**Finding the biaxial strain in the (010) plane that gives In4Au (Ccce) a target in-plane stress**

The goal is the biaxial strain in the (010) plane that brings the in-plane stress of In4Au (Ccce) to −0.678 GPa, within 0.100 GPa. We calculate with PBEsol in GPAW. Runs exist only at the following settings: -2, -1, +1 and +2 %.

The first run, at +2 %, gives 1.168 GPa. The value so far is too high. Since more stretching needs more tensile stress, the search moves to +1 %, which gives 0.792 GPa. The last two runs, joined by a straight line, point to about −2.9 %. The closest available setting, −2 %, gives −1.023 GPa. Drawing a straight line through the last two results, we expect the target at about −1.4 %. The run at −1 %, the nearest option, yields −0.727 GPa. That matches the target of −0.678 GPa within the tolerance, and the search ends after four runs.